Target: a minimum direct gap of 0.643 eV for CdSe (zinc blende), tolerance 0.010 eV. Variable: pressure. Calculations: PBE in GPAW 26.7.0. The accessible settings are limited to 0, 2, 4, 6 and 8 GPa.

The search starts at 0 GPa, which gives 0.498 eV. First run at an extreme setting: value too low. Remaining settings are all on one side. Next run: 2 GPa, result 0.580 eV. A straight line through the last two runs reaches the target at about 3.5 GPa. The nearest available setting is 4 GPa, which gives 0.649 eV. The target of 0.643 eV is met within tolerance, and the search stops here.